The target is a strain normal to the plane of 0.38 % for LaCeCo2Si2 (P4mm), with a tolerance of 0.06 %. The setting varied is the biaxial strain in the (001) plane. Each run uses PET-OMat-S in UPET. Calculations are available only at -1, -0.5, +0.5 and +1 %.

The search starts at +0.5 %. The result is −0.39 %. A result that is too low calls for a change of setting. The change is chosen because a crystal that is stretched in a plane usually gets thinner across it. −0.5 % is taken next. It yields 0.34 %. This is within the tolerance. The search ends here.